For Rh3Pb2S2 (R-3m), the question is which biaxial strain in the (0001) plane yields a volume per atom of 19.339 Å³, within 0.030 Å³. The answer is sought through r2SCAN calculations performed with the unnamed plane-wave code. Only the settings -1.6, -0.8, 0, +0.8 and +1.6 % are accessible to the calculations.

The first run, at 0 %, gives 19.014 Å³. At this stage the result is too low. It is known that stretching a crystal usually gives it more volume. The search therefore moves to +0.8 %, where the value is 19.181 Å³. On a linear estimate from the last two runs, about +1.56 % is required. The run at +1.6 %, closest to this, gives 19.354 Å³. This lies within the tolerance, and the search ends here.